**AlCuRu (half-Heusler): adjusting biaxial strain in the (111) plane to reach a given density**

We looked for the biaxial strain in the (111) plane that brings the density of AlCuRu (half-Heusler) to 6.924 g/cm³ (tolerance 0.008 g/cm³), calculating with PBE in VASP 6.6.1. We can carry out calculations at -3, -1.5, 0, +1.5 and +3 %, and at no other settings.

The run at 0 % comes out at 6.956 g/cm³. Stretching a crystal usually lowers its density, as is well established. With the value too high, the search moves to +3 % and obtains 6.891 g/cm³.

The last two points, joined by a straight line, meet the target at about +1.5 %. We used +1.5 %, the nearest setting, which gives 6.920 g/cm³. That meets the tolerance, and the search finishes after three runs.